Target: a bulk modulus of 144.12 GPa, give or take 5.00 GPa. Candidates: 15 crystals that contain titanium. Method: SevenNet-0+D3(BJ) in SevenNet, one crystal per run.

Known formation energies of the candidates, from earlier calculations:

<table>
<tr><th>candidate</th><th>structure</th><th>formation energy (eV/atom)</th></tr>
<tr><td>Ti2BrN2Cl</td><td>Pmm2</td><td>−1.629</td></tr>
<tr><td>Sr4ZrTi3O12</td><td>Im-3m</td><td>−3.272</td></tr>
<tr><td>TiSiO4</td><td>R-3m</td><td>−2.825</td></tr>
<tr><td>SrTi2PbO6</td><td>Fm-3m</td><td>−2.833</td></tr>
<tr><td>MgZrTiO5</td><td>Cmc2_1</td><td>−3.127</td></tr>
<tr><td>Sc4ZrTi2O12</td><td>R-3</td><td>−3.415</td></tr>
<tr><td>Hf3TiS8</td><td>P2/m</td><td>−1.610</td></tr>
<tr><td>ZrHf2TiS8</td><td>P2/m</td><td>−1.584</td></tr>
<tr><td>Ti2BrN2F</td><td>Pmm2</td><td>−1.889</td></tr>
<tr><td>BaSrHfTiO6</td><td>Pmmm</td><td>−3.362</td></tr>
<tr><td>BaSrZrTiO6</td><td>F-43m</td><td>−3.285</td></tr>
<tr><td>Sr2ZrTiO6</td><td>Amm2</td><td>−3.275</td></tr>
<tr><td>TiSiO4</td><td>F222</td><td>−2.907</td></tr>
<tr><td>Ba4Hf2TiPbO12</td><td>I4/mmm</td><td>−3.013</td></tr>
<tr><td>HfTiBrN2Cl</td><td>Pm</td><td>−1.773</td></tr>
</table>

Earlier results for crystals that contain titanium show that those with a higher formation energy mostly have a lower bulk modulus. That guides the choice here.

Starting with Ti2BrN2F, we get a bulk modulus of 56.14 GPa. The result is below the target, so we move to a lower formation energy. Ba4Hf2TiPbO12 has −3.013 eV/atom and gives 146.00 GPa. This is the crystal that was sought, with a value matching 144.12 GPa.